MACE-MPA-0 calculations in MACE locate the biaxial strain in the (100) plane that gives LuYInNi2 (Amm2) a mean nearest-neighbour distance of 2.6666 Å, within 0.0020 Å. The available runs cover 0, +1, +2 and +3 % and no settings in between.

The first run, at +3 %, gives 2.6811 Å. The current result is too high, and stretching a crystal usually moves its atoms apart. The search therefore tries +1 % next and obtains 2.6526 Å. A straight line through the last two runs reaches the target at about +2.0 %. The nearest available setting is +2 %, which gives 2.6670 Å. That meets the target of 2.6666 Å within the tolerance, and the search stops.